# Which of the crystals that contain selenium has the wanted density

The target is a density of 5.2 g/cm³, within 0.1 g/cm³. There are 9 crystals that contain selenium to choose from. Each is calculated in turn with BLYP+D4 in the unnamed plane-wave code. All candidates have a known mean atomic mass. The table gives these values.

| candidate | structure | mean atomic mass (u) |
|---|---|---|
| HgSe | zinc blende | 140 |
| SnSe | rock salt | 99 |
| Bi2Se3 | R-3m | 131 |
| PbSe | rock salt | 143 |
| ZnSe | zinc blende | 72 |
| PbSe | CsCl type | 143 |
| LaSe | rock salt | 109 |
| MnSe | rock salt | 67 |
| CaSe | zinc blende | 60 |

Earlier results for crystals that contain selenium show a trend. Those with a higher mean atomic mass mostly have a higher density. We use this to guide the choice.

For CaSe, the first candidate, the calculated density is 2.9 g/cm³. The result is below the target. The next choice is LaSe, with a higher mean atomic mass of 109 u. It gives 6.4 g/cm³. A straight line through the last two results puts the target at a mean atomic mass of about 92 u. Of the candidates left, SnSe comes nearest, with 99 u. It gives 5.5 g/cm³. Too high. A crystal with a lower mean atomic mass is next. ZnSe has 72 u and gives 5.2 g/cm³. This matches the target of 5.2 g/cm³. The search stops with this crystal.